Finding the pressure at which Ru3Mo3P2 (Pm) reaches a target lattice parameter a

We look for the pressure at which Ru3Mo3P2 (Pm) has a lattice parameter a of 5.071 Å. A difference of 0.003 Å is allowed. The runs use PET-MAD-S 1.6 in UPET. We can only run the calculation at 0, 2, 4 and 6 GPa. No other settings are available.

The first run, at 0 GPa, gives 5.107 Å.

With the value too high, and knowing that pressure usually shortens the lattice parameters, we choose 4 GPa. This run gives 5.071 Å.

It is within the tolerance. So two runs were enough to reach the target.